Which of 15 films that contain phosphorus has an ionisation energy of 6.5 eV, within 0.1 eV? The ionisation energy is calculated for one candidate at a time, with HSE06 in VASP. The geometry was not relaxed here. That step used PBEsol beforehand.

Earlier calculations give the band gap of each candidate. The table lists them.

| candidate | crystal structure | film | band gap (eV) |
|---|---|---|---|
| B2PN(11-20) | R3m | 7.2 Å | 1.0 |
| In3SbAsP(100) | Imm2 | 10.9 Å | 1.2 |
| Al5Sb3P2(11-20) | – | 11 Å, P at the surface | 1.9 |
| Al5As3P2(100) | I-4m2 | 7.9 Å | 1.8 |
| In4AsP3(11-20) | – | 10 Å, As at the surface | 1.6 |
| SrCaPBr(110) | P4/mmm | 6.1 Å | 1.7 |
| Al2GaP3(11-20) | P3m1 | 9.7 Å | 1.7 |
| BP(10-10) | wurtzite | 8.3 Å | 1.4 |
| Ge15P2N18(0001) | – | 8 Å, P at the surface | 2.1 |
| AlBP2(11-20) | R3m | 8.8 Å | 1.2 |
| AlGaSbP(11-20) | P3m1 | 16.4 Å | 1.1 |
| AlInP2(11-20) | P3m1 | 6.0 Å | 1.8 |
| In2AsP(11-20) | R3m | 8.4 Å | 1.8 |
| Al3As2P(100) | I-4m2 | 9.9 Å | 1.4 |
| InP(10-10) | wurtzite | 3.6 Å | 2.5 |

The choice is guided by earlier results. In films that contain phosphorus, a larger band gap mostly comes with a higher ionisation energy.

For Al3As2P(100), the first candidate, the calculation gives 5.9 eV. Below target, so the search turns to a larger band gap. AlInP2(11-20) has 1.8 eV and gives 6.0 eV. This falls short. A larger band gap should help, so Ge15P2N18(0001) is tried. Its band gap is 2.1 eV, its result 6.5 eV. That is close enough to 6.5 eV. The search ends after three runs.